# Setting the film height of ZrHfTe2Se2 (single layer) by adjusting the strain along a shortest lattice vector under uniaxial stress

The film height of ZrHfTe2Se2 (single layer) should come to 3.679 Å, within 0.004 Å. Runs with PBE in CP2K search for the strain along a shortest lattice vector under uniaxial stress that gives it. We can run at 0, +1.5, +3 and +6 % only.

The first run, at +6 %, gives 3.621 Å.

The opening run took the outermost setting and fell short of the target. This leaves a single direction open. Moving to +3 % gives 3.658 Å.

The linear estimate from the last two runs is about +1.3 %, so the next run is at +1.5 %, the nearest setting: 3.681 Å.

This is within tolerance of the target, so the search ends.